Which biaxial strain in the (111) plane gives GeFe2O4 (spinel) the wanted density

r2SCAN calculations in VASP are used to find the biaxial strain in the (111) plane that gives GeFe2O4 (spinel) a density of 5.62 g/cm³. A result within 0.01 g/cm³ counts as a match. Calculations can be run at -3, -2, -1 and 0 % and at no other settings.

The first run, at 0 %, gives 5.59 g/cm³. The last result was too low. The choice of the next setting follows from the fact that stretching a crystal usually lowers its density. That setting is −2 %. It yields 5.66 g/cm³.

By a straight line through the last two results, the target lies at about −0.9 %. −1 % is the nearest setting that can be used. It gives 5.62 g/cm³. This is within the tolerance of the target. The search ends.

All runs described above are listed below in the order they were made.

```
strain (%)	density (g/cm³)
0	5.59
-2	5.66
-1	5.62
```